Which of these 11 crystals of the Cu3Au type reaches a maximum zone-centre phonon frequency without LO shift of 178 cm⁻¹ within 3 cm⁻¹? Running them in turn with CHGNet 0.3.0 in the chgnet package.

Each candidate's mean atomic mass is already available. Here it is.

| candidate | mean atomic mass (u) |
|---|---|
| FeIr3 | 158 |
| GaPt3 | 164 |
| ZnPt3 | 163 |
| Cu3Au | 97 |
| Ag3Pt | 130 |
| Ni3Pt | 93 |
| YSn3 | 111 |
| Cu3Pd | 74 |
| InPt3 | 175 |
| NiPt3 | 161 |
| ZnAg3 | 97 |

For crystals of the Cu3Au type, a higher mean atomic mass mostly goes with a lower maximum zone-centre phonon frequency without LO shift. That is from earlier results. We use it to pick the next candidate.

Ag3Pt first. Result: 161 cm⁻¹. Too low a result points to a lower mean atomic mass, and YSn3, at 111 u, is calculated next, yielding 59 cm⁻¹. YSn3 moved away from the target, against the rule of thumb. So mean atomic mass is not all that counts. Search continues. Under target, so lower mean atomic mass next. Candidate Ni3Pt, mean atomic mass 93 u. Result: 202 cm⁻¹. Too high. Next comes Cu3Au, whose mean atomic mass is higher at 97 u. Its result is 178 cm⁻¹. This crystal is the one we wanted. Search done after four runs.